# Finding the strain along [100] under uniaxial stress at which AlIn3N4 (Pm) reaches a set minimum direct gap

The task is to find the strain along [100] under uniaxial stress at which AlIn3N4 (Pm) has a minimum direct gap of 0.66 eV, within 0.01 eV. The runs use r2SCAN in GPAW. Only the following settings are available: -2, -1, 0, +1 and +2 %.

A first calculation at 0 % yields 0.72 eV. Too high so far. A second run at -1 %, needed to see the direction, gives 0.77 eV. From the last two runs, a linear estimate gives about +1.2 %. Of the settings available, +1 % is nearest: 0.66 eV. This is within the tolerance, so the search ends here.